This memo sets out a search among 12 crystals of space group Pnma for a formation energy of -0.849 eV/atom within 0.100 eV/atom, calculating one candidate at a time with PBE+U in VASP.

The volume per atom of each candidate is known from earlier calculations and is listed below.

```
candidate   volume per atom (Å³)
Gd3InAu2Pt                  23.9
NdEuZn2Rh2                  20.6
Na2VO3F                     14.8
EuGaPd2                     20.2
Rb2VO3F                     21.2
EuSc2PdSi3                  19.3
TbCrO3                      11.4
EuCdPd                      24.8
MgMnGeO4                    12.0
K2VO3F                      19.1
MnIO4                       13.9
HoVO3                       11.6
```

Earlier results for crystals of space group Pnma show that those with a larger volume per atom mostly have a higher formation energy. This guides the choice of candidates.

Na2VO3F was calculated first and gives -2.486 eV/atom. This is below the target, so a crystal with a larger volume per atom was chosen next: Rb2VO3F, whose volume per atom is 21.2 Å³. It gives -2.548 eV/atom. Rb2VO3F went the wrong way, against the expected trend. Evidently the volume per atom does not decide the matter alone. Next comes EuCdPd, chosen for its larger volume per atom of 24.8 Å³ because the last result was too low, and it yields -0.586 eV/atom. From the last two results, a linear estimate puts the target at a volume per atom of roughly 24.3 Å³. Among those left, Gd3InAu2Pt is nearest with 23.9 Å³. It yielded -0.871 eV/atom. That identifies the crystal sought. The search is complete after four runs.